Calculations with HSE06 in VASP are used to find at which biaxial strain in the (001) plane the band gap of KMgF3 (cubic perovskite) comes to 9.43 eV, within 0.01 eV. Relaxation of the structures was done earlier with PBEsol, not with the method used here. Runs are possible only at 0, +0.8, +1.6 and +2.4 %.

First run: 0 %, giving 9.53 eV. The first run was at an end of the available range, and the result came out too high. This leaves settings on one side only. The next choice is +1.6 %, which gives 9.34 eV. From a straight line through the last two points, the target lies at about +0.84 %. The run at +0.8 % gives 9.43 eV. This is within the tolerance, so the search ends.